The aim is the strain along [100] under uniaxial stress at which Sc4InN5 (C2/m) has a transverse strain of -0.371 %, to within 0.040 %. Calculations use PET-OMat-S in UPET. The available settings are -2, -1, +1 and +2 %. No other setting can be run.

First, -2 %: the run gives 0.408 %. It is known that a crystal that is stretched in one direction usually shrinks across it. Because the current value is too high, the next run used -1 % and obtained 0.199 %.

Drawing a straight line through the last two results puts the target near +1.7 %. The run at +2 %, the nearest setting, gives -0.369 %. This is within the tolerance. The search is complete after three runs.

All runs are collected in the following table in the order they were carried out.

<table>
<tr><th>strain (%)</th><th>transverse strain (%)</th></tr>
<tr><td>-2</td><td>0.408</td></tr>
<tr><td>-1</td><td>0.199</td></tr>
<tr><td>2</td><td>-0.369</td></tr>
</table>